Which of 12 tin-doped crystals has a substitution energy of 4.7 eV, within 0.2 eV? The substitution energy is calculated with PBEsol in Quantum ESPRESSO, one candidate at a time.

Earlier calculations give the following values of change in volume per atom for the candidates.

```json
[
  {"candidate": "ScN", "crystal structure": "rock salt", "defect": "Sn-doped, cell of 32 atoms", "change in volume (%)": 0.298},
  {"candidate": "Al2In3P5", "crystal structure": "R3m", "defect": "Sn-doped, cell of 30 atoms", "change in volume (%)": 1.667},
  {"candidate": "WSi2", "crystal structure": "I4/mmm", "defect": "Sn-doped, cell of 27 atoms", "change in volume (%)": 2.502},
  {"candidate": "Ti3Sb", "crystal structure": "Pm-3n", "defect": "Sn-doped, cell of 32 atoms", "change in volume (%)": 0.167},
  {"candidate": "AlGeP", "crystal structure": "P3m1", "defect": "Sn-doped, cell of 24 atoms", "change in volume (%)": 2.016},
  {"candidate": "Si3GeO8", "crystal structure": "C2", "defect": "Sn-doped, cell of 24 atoms", "change in volume (%)": 3.752},
  {"candidate": "Sc2AlInN4", "crystal structure": "Pmm2", "defect": "Sn-doped, cell of 32 atoms", "change in volume (%)": 1.920},
  {"candidate": "Al3Ga3As4P2", "crystal structure": "P3m1", "defect": "Sn-doped, cell of 36 atoms", "change in volume (%)": 1.772},
  {"candidate": "WSiGe", "crystal structure": "I4mm", "defect": "Sn-doped, cell of 27 atoms", "change in volume (%)": 1.786},
  {"candidate": "MgAlInO4", "crystal structure": "R3m", "defect": "Sn-doped, cell of 28 atoms", "change in volume (%)": 4.827},
  {"candidate": "Ga2InN3", "crystal structure": "P6_3mc", "defect": "Sn-doped, cell of 36 atoms", "change in volume (%)": 2.403},
  {"candidate": "AlGaIn2N4", "crystal structure": "I-4", "defect": "Sn-doped, cell of 32 atoms", "change in volume (%)": 0.757}
]
```

Among tin-doped crystals, those with a larger change in volume per atom have mostly had a higher substitution energy in earlier results, and the search uses this as a guide.

First, Sn-doped AlGaIn2N4 is calculated. Its substitution energy is 0.8 eV. The result is too low. The next candidate, Sn-doped Si3GeO8, has a larger change in volume per atom (3.752 %) and gives 4.8 eV. This matches the target within the tolerance, so this crystal is the one sought.